### Tuning the minimum optical phonon frequency of MgF2 (rutile) by biaxial strain in the (001) plane

This search finds the biaxial strain in the (001) plane that brings the minimum optical phonon frequency of MgF2 (rutile) to 82 cm⁻¹, with a tolerance of 1 cm⁻¹. All runs were done with PBE in VASP 6.6.1. For this question, the choice is limited to -1.5, 0, +1.5 and +3 %, since those are the only settings at which runs are possible.

We start at 0 %. This gives 91 cm⁻¹. Since the value is too high and one run says nothing about direction, we add a run at -1.5 %, which yields 81 cm⁻¹. That meets the target within the tolerance, which ends the search after two runs.